We want the pressure at which GeO2 (rutile) has a lattice parameter a of 4.38 Å, to within 0.01 Å. The runs below use PBEsol in the unnamed code. Only the settings 0, 5, 10 and 15 GPa can be used here, so any value in between has to be judged from these runs.

A first calculation at 10 GPa returns 4.36 Å. The current value is too low, and pressure usually shortens the lattice parameters. This points to 0 GPa as the next setting. The run gives 4.43 Å. Fitting a straight line to the last two runs gives about 7.1 GPa. The nearest available setting, 5 GPa, yields 4.39 Å. This falls inside the tolerance, so no further runs are needed. In total the search took three runs.